**Selecting a crystal by effective electron mass from crystals that contain magnesium**

Which of 14 crystals that contain magnesium comes to an effective electron mass of 0.425 mₑ, within 0.010 mₑ? Calculations with PBE in FLEUR, made one candidate at a time, answer this. The crystal structures were relaxed beforehand with a different method, PBEsol. I list below the band gap of the candidates, as known from earlier calculations.

| candidate | band gap (eV) |
|---|---|
| Mg3As2 (Pn-3m) | 0.664 |
| CaMgCl4 (P4/mmm) | 3.327 |
| CaMgGe (half-Heusler) | 0.703 |
| MgZnH2F2 (Cmmm) | 1.080 |
| Mg3Se2S (I-4m2) | 2.811 |
| MgCdHgTe3 (P3m1) | 0.383 |
| MgSiO3 (R32) | 5.118 |
| Mg2BrCl3 (P-6m2) | 2.962 |
| MgZnF4 (Cmmm) | 5.008 |
| Mg4CdS5 (I-4m2) | 2.738 |
| MgZnTe2 (P-4m2) | 1.627 |
| MgCdSe2 (R-3m) | 0.641 |
| MgZnPI (P3m1) | 0.905 |
| Mg2PCl (P-6m2) | 1.236 |

Earlier results for crystals that contain magnesium show that those with a larger band gap mostly have a larger effective electron mass, and I used this to guide the choice.

1. A first calculation for MgZnF4 gave 0.509 mₑ.
2. This is too high, so I turned to a crystal with a smaller band gap: CaMgCl4, whose band gap is 3.327 eV. It gave 0.431 mₑ.

That places the crystal within the tolerance, and the search among the candidates ended there.